We want to find the pressure at which HgTe (rock salt) has a change in volume per atom of −2.7 %, give or take 0.3 %. To get there, we run r2SCAN in GPAW. The runs are limited to 1, 2, 3 and 4 GPa, with nothing in between.

We start at 3 GPa and get −4.8 %. We're under the target. To see which way things go, we try 1 GPa, and that gives −1.8 %. A linear estimate based on the last two runs says about 1.6 GPa. The nearest setting we have is 2 GPa, giving −3.4 %. We end up between 1 GPa and 2 GPa, two adjacent settings whose results straddle −2.7 %. Neither is close enough. If we pick the nearer, that's 2 GPa at −3.4 %, and a straight line between the two results crosses the target at around 1.6 GPa.